The lattice parameter a of TiCr2 (cubic Laves) depends on the share of Ti replaced by V. We seek the setting that gives 6.633 Å, within 0.007 Å, using calculations with PBEsol in VASP 6.6.1. Calculations are available only at the following settings: 0, 37.5, 62.5, 75 and 100 %.

We begin at 62.5 %, which yields 6.682 Å. This value is too high. One run alone cannot show which way to go, so we next calculate at 100 %, with the result 6.628 Å. This lies within the tolerance of the target, and the search ends here after two runs.